## Matching a wanted electron affinity among films with (001) faces

Can one of 11 films with (001) faces reach an electron affinity of 2.94 eV? A match within 0.09 eV counts. We test candidates one after another with optB88-vdW, run in SIESTA. Earlier calculations supply one number per candidate: its mean nearest-neighbour distance. The table gives these numbers.

| candidate | crystal structure | film | mean nearest-neighbour distance (Å) |
|---|---|---|---|
| BaSrPdO3(001) | – | 13 Å, Ba at the surface | 2.22 |
| Ba2SrS3(001) | – | 9 Å, Ba at the surface | 2.96 |
| SrS(001) | – | 9 Å, Sr at the surface | 2.96 |
| TlHgSe(001) | – | 7 Å, Tl at the surface | 2.95 |
| CsHgSe(001) | – | 7 Å, Cs at the surface | 2.98 |
| ZrO2(001) | I4_1/amd | 13.3 Å | 2.09 |
| SrCa2S3(001) | – | 9 Å, Ca at the surface | 2.90 |
| SrPb2S3(001) | – | 9 Å, Pb at the surface | 2.95 |
| CaCl2(001) | Pnnm | 4.1 Å | 2.63 |
| KHgSe(001) | – | 7 Å, K at the surface | 2.95 |
| RbHgSe(001) | – | 7 Å, Rb at the surface | 2.96 |

Earlier results give a useful hint, at least for films with (001) faces. The mean nearest-neighbour distances and electron affinities mostly move in opposite directions. So a candidate with a larger mean nearest-neighbour distance likely has a smaller electron affinity. BaSrPdO3(001) comes first. It gives 1.89 eV. That is too low. So the next crystal should have a smaller mean nearest-neighbour distance. We pick ZrO2(001), with 2.09 Å. It gives 2.94 eV. This crystal is the one that was sought, and the search stops.